**Search among crystals that contain silver for a given band gap**

Goal: find one of 9 crystals that contain silver with a band gap of 0.861 eV, within 0.040 eV. Candidates are calculated one by one with TPSS in Quantum ESPRESSO. The structures used here come from an earlier relaxation with PBE.

The table lists the mean atomic mass of each candidate. These values are already known.

```
candidate   structure  mean atomic mass (u)
CdAg3        P6_3/mmc                   109
AgCl        rock salt                    72
AgBr        rock salt                    94
LiTa2AgO6          R3                    57
Cs2Ag2IBr5       Fmm2                   101
NiAgMo2          Pmm2                    90
Ag4BrCl3        Pm-3m                    77
Ag4Br3Cl        Pm-3m                    88
NiAg2PtMo4       Pmm2                   107
```

Among crystals that contain silver, a higher mean atomic mass mostly goes with a smaller band gap. Earlier results show this, and the search uses it.

First we calculate AgCl. The band gap is 1.065 eV.

Above the target, so we move to a higher mean atomic mass. Ag4BrCl3 has 77 u and gives 0.841 eV.

This crystal is the match. The search took two runs.